## Locating a desired change in volume per atom among point defects in crystals that contain sulfur

Here the aim was a change in volume per atom of 2.5 %, within 0.2 %, among 12 point defects in crystals that contain sulfur. Each candidate was calculated in turn at the PET-OMat-S+D3(BJ) level in UPET. Values of the distance to the site's neighbours from earlier calculations are available for all candidates and are collected in the table below.

| candidate | crystal structure | defect | mean distance to neighbours (Å) |
|---|---|---|---|
| HfSnS4 | P-3m1 | 11.1% Sb | 2.6227 |
| W3MoSe6S2 | P3m1 | Cl-doped, cell of 36 atoms | 2.5048 |
| Cd2HgTe2S | P3m1 | Bi-doped, cell of 24 atoms | 2.8233 |
| Ga4TeSe2S | P3m1 | 25% P | 2.3139 |
| Ga2SeS | P-6m2 | Sb-doped, cell of 32 atoms | 2.6133 |
| Sn2Se3S | P2/m | Cl-doped, cell of 24 atoms | 2.8110 |
| AgGaS2 | I-42d | 10% In | 2.4681 |
| TiSnS4 | P-3m1 | As-doped, −1.2% biaxial strain in the (0001) plane, cell of 24 atoms | 2.5918 |
| Mo4TeSe3S4 | P3m1 | Bi-doped, cell of 36 atoms | 2.8918 |
| BaAu2SnS4 | C222_1 | Pb-doped, cell of 32 atoms | 2.5943 |
| HfS2 | CdI2 type | Er-doped, cell of 27 atoms | 2.6577 |
| MgCu2SiS4 | Pmn2_1 | B-doped, cell of 32 atoms | 1.9352 |

Among point defects in crystals that contain sulfur, a larger distance to the site's neighbours has mostly gone with a larger change in volume per atom in earlier results. The search was guided by this relation.

For B-doped MgCu2SiS4, the first candidate, the calculated change in volume per atom is -2.3 %. The result falls short of the target. Moving to a larger distance to the site's neighbours, we calculated Cl-doped Sn2Se3S (2.8110 Å) and obtained -0.6 %. Being too low, the value calls for a larger distance to the site's neighbours. For Bi-doped Mo4TeSe3S4, with 2.8918 Å, the result is 2.4 %. At 2.4 %, Bi-doped Mo4TeSe3S4 satisfies the condition.